### On the pressure required for a given maximum zone-centre phonon frequency without LO shift of Ba3P (P6_3/mcm)

At what pressure does the maximum zone-centre phonon frequency without LO shift of Ba3P (P6_3/mcm) reach 272.20 cm⁻¹, to within 1.00 cm⁻¹? This question is addressed here by calculations with r2SCAN in the unnamed plane-wave code. The set of settings at which calculations were possible is limited to 0, 2, 4 and 6 GPa.

At 0 GPa, the initial run yields 255.10 cm⁻¹. A value that is too low at an extreme setting leaves only one direction open. Accordingly, 2 GPa was examined next, and it gave 266.12 cm⁻¹. On a linear estimate from the last two points, the target should be reached at roughly 3.1 GPa. At 4 GPa, the nearest setting available, the calculation gives 272.29 cm⁻¹. This lies within the tolerance around the target of 272.20 cm⁻¹, and the search ends after three runs.

The runs described above are collected in the following table, in the order in which they were carried out.

<table>
<tr><th>pressure (GPa)</th><th>max. phonon at Γ, no LO shift (cm⁻¹)</th></tr>
<tr><td>0</td><td>255.10</td></tr>
<tr><td>2</td><td>266.12</td></tr>
<tr><td>4</td><td>272.29</td></tr>
</table>